At which pressure does AlNi (CsCl type) reach a lattice parameter a of 2.8352 Å, within 0.0020 Å? Runs with r2SCAN in VASP 6.6.1 answer this. The grid of settings is fixed at 0, 2.5, 5 and 10 GPa, so every run has to use one of these.

Starting at 2.5 GPa: 2.8486 Å.
Current result: too high. Because pressure usually shortens the lattice parameters, 10 GPa is the setting to try next. The run gives 2.8137 Å.
A straight line through the last two runs reaches the target near 5.4 GPa. Nearest available setting 5 GPa gives 2.8363 Å.
The target is met within tolerance after three runs. No further runs.